**Target maximum atomic spin moment: a search among crystals of space group Pnma**

Target: a maximum atomic spin moment of 3.72 μB, within 0.20 μB, among 16 crystals of space group Pnma. Candidates are calculated sequentially with PBE+U in VASP.

For reference, the table below lists the volume per atom of every candidate, taken from earlier calculations.

```json
[
  {"candidate": "NiAgPO4", "volume per atom (Å³)": 11.4},
  {"candidate": "MnAlGeO4", "volume per atom (Å³)": 11.8},
  {"candidate": "EuAl2Sb4", "volume per atom (Å³)": 30.4},
  {"candidate": "EuInRh", "volume per atom (Å³)": 23.7},
  {"candidate": "K2VO3F", "volume per atom (Å³)": 19.1},
  {"candidate": "EuTlRh", "volume per atom (Å³)": 24.4},
  {"candidate": "GdAlAu2", "volume per atom (Å³)": 20.5},
  {"candidate": "Eu2MoB2", "volume per atom (Å³)": 22.4},
  {"candidate": "VFeBO4", "volume per atom (Å³)": 10.4},
  {"candidate": "EuGaPd2", "volume per atom (Å³)": 20.2},
  {"candidate": "EuInPd", "volume per atom (Å³)": 24.9},
  {"candidate": "MnFeAuO4", "volume per atom (Å³)": 12.0},
  {"candidate": "EuTlCo", "volume per atom (Å³)": 23.6},
  {"candidate": "MnTlAgO3", "volume per atom (Å³)": 17.8},
  {"candidate": "SrCoGeO4", "volume per atom (Å³)": 14.5},
  {"candidate": "YCrO3", "volume per atom (Å³)": 11.4}
]
```

Among crystals of space group Pnma, a larger volume per atom has mostly gone with a larger maximum atomic spin moment in earlier results. The search uses this to decide which candidate to try.

1. The search starts with EuAl2Sb4. Its maximum atomic spin moment comes out at 6.75 μB.
2. Since the value is too high, Eu2MoB2 is tried next because of its smaller volume per atom of 22.4 Å³. Its result is 6.73 μB.
3. As the value exceeds the target, a crystal with a smaller volume per atom is chosen next. This is MnFeAuO4, at 12.0 Å³, and the result is 4.26 μB.
4. The result lies above the target. We therefore move to a smaller volume per atom and try VFeBO4 (10.4 Å³), which gives 3.74 μB.

As this falls within the tolerance, the search ends with this crystal after four runs.